We ask at which pressure the volume per atom of ZnPbTeS (P4/mmm) reaches 25.56 Å³, within 0.03 Å³. r2SCAN calculations in GPAW answer this. Calculations are available only at 0, 0.5, 1 and 1.5 GPa.

We start at 1 GPa. This gives 25.12 Å³.

Because pressure lowers the volume per atom, a result that is too low points to 0 GPa. That setting gives 25.57 Å³.

This is within the tolerance of the target, so the search stops.

An interpolation between the runs places exactly 25.56 Å³ at about 0.022 GPa.